This part searches for a value of the biaxial strain in the (11-20) plane that brings the mean nearest-neighbour distance of GaIn4As3P2 (R3m) to 2.597 Å. Results within 0.001 Å count as a match. The method is MACE-MPA-0, and the program is MACE. The calculations can only be done at -0.5, 0, +0.5 and +1 %.

At -0.5 %, the first run gives 2.579 Å. So far the result is too low. Since stretching a crystal usually moves its atoms apart, the next setting should be +0.5 %. The run with +0.5 % gives 2.592 Å. Following a straight line through the last two points, the target lies near +0.88 %. The next run is therefore at +1 %. It gives 2.597 Å. This is within the tolerance. The search is complete.